### A crystal of required mean nearest-neighbour distance, sought among crystals that contain sodium

The 11 crystals that contain sodium considered here are calculated one at a time with PBEsol in GPAW 26.7.0, until one gives a mean nearest-neighbour distance of 2.714 Å within 0.040 Å. The known mean atomic masses of the candidates are as follows.

```
candidate   structure  mean atomic mass (u)
NaAlCd2Te4      I-42m                  98.1
NaSb           P4/mmm                  72.4
NaLiY2Se4        C2/m                  65.5
Na4Cl3F         Pm-3m                  27.2
RbNaMg2F6      P4/mmm                  27.1
Cs2NaAlCl6      Fm-3m                  52.8
Na6BiAs         P-6m2                  52.7
KNa2Bi        Heusler                  73.5
Na3MnPCO7      P2_1/m                  21.5
Na3P            Fm-3m                  25.0
Rb2NaScF6       Fm-3m                  35.3
```

Among crystals that contain sodium, a higher mean atomic mass has mostly gone with a larger mean nearest-neighbour distance in earlier results, and the choice is guided by this.

For NaSb, the first candidate, the mean nearest-neighbour distance comes out at 3.249 Å. The value lies above the target, so Na6BiAs, whose mean atomic mass of 52.7 u is lower, is calculated next, giving 3.003 Å. The straight line through the two most recent results meets the target at a mean atomic mass of about 29.6 u. Nearest of the rest is Na4Cl3F, at 27.2 u, with a result of 2.718 Å. With the target of 2.714 Å met within the tolerance, the search ends here, after three runs, with this crystal.